We search 13 films with (11-20) faces for one with a surface energy of 1.327 J/m² within 0.090 J/m², calculating surface energy with PET-OMAD-S in UPET for one candidate at a time.

From earlier calculations, the candidates have the following mean nearest-neighbour distances:

```
candidate	crystal structure	film	mean nearest-neighbour distance (Å)
Sn2SbBr(11-20)	P-6m2	8.5 Å	2.947
Si5Pb(11-20)	P3m1	4.0 Å	2.451
AlInSbN(11-20)	R3m	3.9 Å	2.073
Cd2TeS(11-20)	P3m1	4.3 Å	2.528
Zn2SeS(11-20)	R3m	7.8 Å	2.303
SnPb4Te4Se(11-20)	R3m	4.6 Å	2.940
B2SbAs(11-20)	R3m	5.3 Å	2.013
ZnSiN2(11-20)	R3m	4.6 Å	1.743
CaSi2(11-20)	CdI2 type	7.8 Å	2.605
AlN(11-20)	wurtzite	9.4 Å	1.846
Li5In4(11-20)	P-3m1	7.1 Å	2.842
SrCuSb(11-20)	P6_3/mmc	8.9 Å	2.731
Hf2CN(11-20)	R-3m	4.8 Å	2.206
```

Earlier results for films with (11-20) faces show that a larger mean nearest-neighbour distance mostly accompanies a lower surface energy. This trend guides the choice of candidates.

Initial candidate: SnPb4Te4Se(11-20), with 0.240 J/m².

The result is too low. Next is a crystal with a smaller mean nearest-neighbour distance: Si5Pb(11-20), with 2.451 Å. It gives 0.860 J/m².

Linear estimate: mean nearest-neighbour distance of about 2.083 Å. Among the remaining candidates, AlInSbN(11-20) (2.073 Å) is nearest and yields 0.315 J/m².

The value for AlInSbN(11-20) does not follow the expected dependence on mean nearest-neighbour distance. The search proceeds with the remaining candidates. Since the value is too low, I move to ZnSiN2(11-20), whose mean nearest-neighbour distance is smaller at 1.743 Å. The result is 1.481 J/m².

The last two points, taken as linear, give a mean nearest-neighbour distance of about 1.787 Å for the target. The nearest remaining candidate, AlN(11-20) with 1.846 Å, gives 2.365 J/m².

For AlN(11-20), the deviation from the target increased against expectation. Mean nearest-neighbour distance alone does not determine the outcome. The next candidate, B2SbAs(11-20), has a larger mean nearest-neighbour distance of 2.013 Å, chosen because the last result was too high. Its result is 1.273 J/m².

B2SbAs(11-20) meets the target with 1.273 J/m² (target 1.327 J/m²), after six runs.